Question for this entry: which of the 9 crystals with the half-Heusler structure that contain germanium reaches a shear modulus of 35.0 GPa (within 3.0 GPa)? Each candidate gets its own PBEsol calculation in Quantum ESPRESSO. From earlier calculations I already have the formation energy of each candidate:

| candidate | formation energy (eV/atom) |
|---|---|
| AlCuGe | 0.0720 |
| CoSiGe | -0.3328 |
| ZrNiGe | -0.8384 |
| HfNiGe | -0.7933 |
| HfPdGe | -0.7786 |
| BaSrGe | -0.4814 |
| PdRuGe | -0.1346 |
| TiPtGe | -0.8956 |
| HfPtGe | -1.0023 |

Previous results for crystals with the half-Heusler structure that contain germanium link a higher formation energy with a lower shear modulus in most cases, and I choose the next candidate with that in mind. Candidate 1 is HfPtGe. Result: 65.7 GPa. Too high. I moved to BaSrGe, whose formation energy is higher (-0.4814 eV/atom), and got 11.4 GPa. The linear estimate from the last two results is a formation energy of about -0.7078 eV/atom. The closest remaining candidate is HfPdGe, at -0.7786 eV/atom, which gives 59.7 GPa. Stopping the search. By the guiding rule and what I have computed, the formation energy of the crystal I am after should sit between -0.7786 eV/atom and -0.4814 eV/atom. None of the remaining candidates lies there. Closest so far: BaSrGe, at 11.4 GPa.